Finding a crystal with a set density among crystals that contain palladium

Which of these 10 crystals that contain palladium has a density of 3.0 g/cm³, within 0.4 g/cm³? To answer that, the candidates were calculated one at a time with LDA in the unnamed plane-wave code. The table below gives the mean atomic mass of each candidate, which was known in advance.

```
candidate    structure  mean atomic mass (u)
Fe2Ni5PdPt4       Pmm2                107.66
Na2PdC2          P-3m1                 35.28
InNiCuPd          Pmmm                 85.87
K2PdC2           P-3m1                 41.73
NiPdPt2Si2        R-3m                101.91
LiPd7            Fm-3m                 93.99
Cs2PdC2          P-3m1                 79.25
Rb2PdC2          P-3m1                 60.28
Fe3NiPdPt         P3m1                 87.95
Pd2Pt2SiGe       P-6m2                117.29
```

The choice is guided by earlier results for crystals that contain palladium: in those, a higher mean atomic mass mostly came with a higher density. Starting with Pd2Pt2SiGe, the calculated density is 13.8 g/cm³. The value is too high. Going to a lower mean atomic mass leads to Rb2PdC2 at 60.28 u, which gives 4.1 g/cm³. Too high, so the next choice is a crystal whose mean atomic mass is lower. That is K2PdC2, at 41.73 u, and it comes out at 3.1 g/cm³. This is close enough to the target of 3.0 g/cm³, so the search ends here, after three runs.